### Searching among crystals that contain nitrogen for a target minimum direct gap

Among 16 crystals that contain nitrogen, we search for one with a minimum direct gap of 2.51 eV within 0.09 eV, calculating each candidate separately with LDA in VASP. The table below lists the formation energy of every candidate, taken from earlier calculations.

| candidate | structure | formation energy (eV/atom) |
|---|---|---|
| Sc2Ga2InN5 | R-3m | -1.051 |
| LuInN2 | P3m1 | -1.083 |
| YAlN2 | P3m1 | -1.534 |
| In2TeN | Ama2 | 0.244 |
| Th2TeN2 | I4/mmm | -2.045 |
| Sc3AlIn2N6 | C2/m | -1.326 |
| LuScAlN3 | Imm2 | -1.875 |
| Ga2InN3 | P-3m1 | -0.197 |
| ScGaN2 | R-3m | -1.309 |
| ZrGe5N8 | R-3m | -0.458 |
| Al2In3BN6 | Cm | -0.606 |
| InAlN2 | R3m | -0.852 |
| Ba2HN | R-3m | -0.751 |
| HfGe5N8 | R-3m | -0.507 |
| Li2CN2 | I4/mmm | -0.850 |
| Cs2Mg3SN2 | P6/mmm | -0.417 |

Among crystals that contain nitrogen, a higher formation energy has mostly come with a smaller minimum direct gap in earlier results. The search used this to decide which candidate to try.

The first candidate is Ga2InN3, and its minimum direct gap comes out as 0.53 eV. The value lies below the target. The next candidate, YAlN2, has a lower formation energy of -1.534 eV/atom and gives 2.56 eV. This is within the tolerance, and the search ended after two runs with this crystal.